Calculations with HSE06 in VASP are used, one candidate at a time, to find which of 17 films that contain sodium has an ionisation energy of 3.12 eV to within 0.20 eV. The crystal structures had been relaxed beforehand with PBEsol.

The table below lists the band gap of each candidate, taken from earlier calculations.

```json
[
  {"candidate": "Na2AgCl3(001)", "crystal structure": "–", "film": "8 Å, Na at the surface", "band gap (eV)": 3.515},
  {"candidate": "KNaLi2Te2(110)", "crystal structure": "Pmma", "film": "9.3 Å", "band gap (eV)": 2.821},
  {"candidate": "NaNO2(100)", "crystal structure": "Imm2", "film": "8.9 Å", "band gap (eV)": 4.202},
  {"candidate": "Na2BiSbS4(11-20)", "crystal structure": "–", "film": "8 Å, Sb at the surface", "band gap (eV)": 2.404},
  {"candidate": "KNaCl2(001)", "crystal structure": "–", "film": "12 Å, Na at the surface", "band gap (eV)": 5.952},
  {"candidate": "Na2LiBi(10-10)", "crystal structure": "–", "film": "9 Å, Li at the surface", "band gap (eV)": 0.325},
  {"candidate": "Na3LiS4(11-20)", "crystal structure": "P-6m2", "film": "10.8 Å", "band gap (eV)": 2.273},
  {"candidate": "NaAsHF5(001)", "crystal structure": "–", "film": "8 Å, H at the surface", "band gap (eV)": 7.517},
  {"candidate": "NaI(110)", "crystal structure": "rock salt", "film": "6.8 Å", "band gap (eV)": 3.938},
  {"candidate": "NaTaO3(001)", "crystal structure": "Pnma", "film": "5.5 Å", "band gap (eV)": 5.005},
  {"candidate": "NaInSe2(11-20)", "crystal structure": "R-3m", "film": "7.9 Å", "band gap (eV)": 2.768},
  {"candidate": "NaAsClF5(001)", "crystal structure": "–", "film": "8 Å, Cl at the surface", "band gap (eV)": 5.443},
  {"candidate": "Na3Sb(0001)", "crystal structure": "P6_3/mmc", "film": "18.9 Å", "band gap (eV)": 1.116},
  {"candidate": "NaSnSb(10-10)", "crystal structure": "P6_3mc", "film": "3.7 Å", "band gap (eV)": 1.059},
  {"candidate": "Na2Mg2SbAs(110)", "crystal structure": "Pmma", "film": "6.7 Å", "band gap (eV)": 1.176},
  {"candidate": "Na6BiSb(11-20)", "crystal structure": "P-6m2", "film": "5.4 Å", "band gap (eV)": 0.801},
  {"candidate": "NaBH4(001)", "crystal structure": "P4_2/nmc", "film": "8.7 Å", "band gap (eV)": 6.907}
]
```

Earlier results for films that contain sodium show that those with a larger band gap mostly have a higher ionisation energy. This guides the choice among the candidates.

A first calculation for NaInSe2(11-20) yields 6.05 eV.

To bring the value down, the next candidate is Na6BiSb(11-20), whose band gap is smaller at 0.801 eV. The result is 3.11 eV.

Since the result is close enough to the target of 3.12 eV, this is the crystal sought, found after two runs.